Which of 8 crystals that contain nickel has a maximum atomic spin moment of 1.8 μB, within 0.1 μB? To answer this, we calculated the maximum atomic spin moment of the candidates one at a time, with vdW-DF in SIESTA 5.4.2. Structural relaxation had already been carried out with PBE before these values were calculated. Earlier calculations have already given the density of states near the Fermi level for every candidate, and these values are collected in the following table.

| candidate | structure | DOS within 0.2 eV of the Fermi level (states/eV per atom) |
|---|---|---|
| MnNi | P4/mmm | 0.74 |
| Mn3CoNi4 | Cmmm | 0.85 |
| FeNi | P4/nmm | 0.86 |
| Fe2CoNiB4 | Pm | 0.49 |
| CrNi3 | R-3m | 1.56 |
| Ni2PdPt | P4mm | 1.41 |
| FeNi2Pt | P4mm | 1.17 |
| FeCoNi | P2/m | 0.82 |

For crystals that contain nickel, previous results indicate that the maximum atomic spin moment tends to be smaller where the density of states near the Fermi level is higher, and the choice of the next candidate followed this trend.

For CrNi3, the first candidate, the maximum atomic spin moment turned out to be 0.3 μB. The result was too low. We therefore chose a candidate with a lower density of states near the Fermi level, FeNi2Pt with 1.17 states/eV per atom, and obtained 2.8 μB. Following a straight line through the previous two results, we looked for a density of states near the Fermi level near 1.33 states/eV per atom. The best match left was Ni2PdPt, with 1.41 states/eV per atom, and it gave 0.7 μB. Taken together, the results so far and the rule that guided the search place the wanted crystal at a density of states near the Fermi level between 1.17 states/eV per atom and 1.41 states/eV per atom, yet none of the untried candidates falls in that range, so the search ends here without a match. The closest result was that of FeNi2Pt, at 2.8 μB.